# Searching over the pressure for a target volume per atom in Al3Cu3Ag2 (C2/m)

Our question concerns Al3Cu3Ag2 (C2/m): for which pressure is its volume per atom equal to 13.52 Å³, within a tolerance of 0.03 Å³? We answer it by calculation, using VASP 6.6.1 with PBEsol. The available settings are limited to 0, 2, 4 and 6 GPa, and the answer must be sought among these.

A first calculation is made at 0 GPa. The result is 14.12 Å³. Our result is too high, and we use what is known to decide the next step. As pressure lowers the volume per atom, the appropriate setting is 4 GPa. With it we obtain 13.70 Å³.

If we draw a straight line through the last two runs, it meets the target at roughly 5.7 GPa. We therefore take the nearest available setting, 6 GPa, and obtain 13.51 Å³. With this result the target is met within the tolerance. In total the search required three runs.

To close this part, the runs are shown once more in a single table, in the order in which they were done.

| pressure (GPa) | volume per atom (Å³) |
|---|---|
| 0 | 14.12 |
| 4 | 13.70 |
| 6 | 13.51 |